Finding a match for a specified density among crystals that contain silicon

We searched among 11 crystals that contain silicon for one with a density of 8.66 g/cm³, within 0.40 g/cm³, calculating the density with PET-OMat-S in UPET for one candidate at a time.

As a guide to the search, the table below lists the mean atomic mass of each candidate, which is already known.

```
candidate,structure,mean atomic mass (u)
Si13Ge,R3m,31.3
Ni3Pd3Si2Ge,P-6,69.3
Si4GeSnC2,Pm,41.0
Pd7PtSi4Ge4,Pm,83.9
ZrTiPt2Si2,Pmn2_1,97.6
ZrSiGe,Fdd2,64.0
SrSi2,P4_132,47.9
CaNiSi2O6,C2/c,25.1
SrGaSiH,P3m1,46.6
Ru2ReSi,Heusler,104.1
TaIrSi,Pnma,133.8
```

Earlier results for crystals that contain silicon link a higher mean atomic mass to a higher density in most cases, and this tendency served as a guide in choosing among them. The initial calculation, for SrSi2, gives 3.38 g/cm³. As the value lies below the target, the search continued with ZrTiPt2Si2, which has a higher mean atomic mass of 97.6 u and gives 10.27 g/cm³. Going by a linear estimate through the last two results, the target lies at a mean atomic mass near 86.0 u. Among the remaining crystals, Pd7PtSi4Ge4 is closest with 83.9 u, and it gives 8.77 g/cm³. This candidate is accordingly the crystal in question, which brought the search to an end.